Selecting from crystals of space group R-3c by band gap

This section searches 9 crystals of space group R-3c for one with a band gap of 2.7 eV, within 0.1 eV, calculating one candidate at a time with LDA in Quantum ESPRESSO 7.5. The mean atomic mass, already known, is listed for each candidate below.

```
candidate,mean atomic mass (u)
AlBO3,17
GaBO3,26
Ga2O3,37
InBO3,35
Sr3Mo2O9,43
MgCO3,17
SrCO3,30
Al2O3,20
W2Pb3O9,81
```

In earlier results for crystals of space group R-3c, those with a higher mean atomic mass were mostly the ones with a smaller band gap. This is used to pick the next candidate.

A first calculation, for MgCO3, yields a band gap of 5.0 eV. Too high. Moving to a higher mean atomic mass, the next choice is Sr3Mo2O9 (43 u), which yields 2.7 eV. Since the result falls within the tolerance of the target, this crystal is the answer and the search ends.